Search over pressure for the target density of Si7Ge3 (Imm2)

Target: a density of 3.42 g/cm³ for Si7Ge3 (Imm2), tolerance 0.01 g/cm³. Variable: pressure. Calculations: PBEsol in the unnamed plane-wave code. Only the settings 0, 2, 4 and 6 GPa can be run.

The first run, at 0 GPa, gives 3.31 g/cm³. Pressure raises the density. With the value too low, this points to 2 GPa as the next setting. Result: 3.39 g/cm³. The last step went in the right direction but not far enough. The next run is at 4 GPa, further on. It gives 3.46 g/cm³. The results for the adjacent settings 2 GPa and 4 GPa enclose 3.42 g/cm³, yet each lies outside the tolerance. The closest result belongs to 2 GPa and amounts to 3.39 g/cm³. Joining the two results by a straight line gives an estimate of about 2.9 GPa for the target.